# Finding the strain along a shortest lattice vector under uniaxial stress at which W2Se3S (single layer) reaches a target electron affinity

Using SIESTA 5.4.2 with WC, we search for the strain along a shortest lattice vector under uniaxial stress that gives W2Se3S (single layer) an electron affinity of 3.78 eV, accepting any result within 0.01 eV of this value. The geometries entering the calculations had been obtained earlier by relaxation with PBE. Only the settings 0, +1, +2 and +3 % are admissible in the runs, which means that the search proceeds over these values alone.

We begin at +2 %, where the calculation yields 3.90 eV. The first value is above the target, and to learn which direction to take, we perform a second run at +3 %, where the result is 3.97 eV. A linear estimate based on the two latest runs puts the target near +0.3 %. Running at 0 %, the nearest available setting, we obtain 3.78 eV. This lies within the tolerance around the target of 3.78 eV, so the search ends here after three runs.